Let's search 12 crystals of space group P1 for one whose band gap comes to 0.766 eV, within 0.100 eV, calculating one candidate at a time with HSE06@PBE in GPAW 26.7.0. For the structures, we used ones already relaxed with r2SCAN, a separate method from the one used here. Already known for each candidate is its mean atomic mass, shown below.

| candidate | mean atomic mass (u) |
|---|---|
| AlIn3P2O10 | 37.09 |
| Na6B2Se5S | 41.89 |
| Cs4GeSnI7Cl5 | 99.36 |
| MgZnCd2Se4 | 78.80 |
| TaNb5O15 | 42.16 |
| CdPb3Te2SeS | 137.53 |
| Mg3CdSi2Ge2N8 | 31.18 |
| Zn3CdHg2S6 | 75.17 |
| AlInPO5 | 31.60 |
| TaNbSe5 | 95.53 |
| Rb4B4Se9S3 | 59.60 |
| Ba3SrMo4O16 | 47.47 |

Here is what guides the choice: among crystals of space group P1, a higher mean atomic mass mostly goes with a smaller band gap, going by earlier results.

The search opens with AlIn3P2O10, with a band gap of 3.514 eV.

That is too high, so a crystal with a higher mean atomic mass comes next: TaNbSe5, with a mean atomic mass of 95.53 u. It gives 0.812 eV.

This is the crystal that meets 0.766 eV, and we stop.